Sought: the biaxial strain in the (11-20) plane at which YGaN2 (P3m1) has a band gap of 1.965 eV, within 0.006 eV. Calculations with HSE06@PBE in GPAW. Prior structure relaxation: PBEsol. Runs are possible only at -2.25, -1.5, -0.75 and 0 %.

First run at 0 % gives 1.998 eV.

-0.75 % is tried next, as the first run, made at the outermost setting, came out too high and left settings on one side only. Result: 1.963 eV. That matches 1.965 eV within tolerance, and the search stops here, after two runs.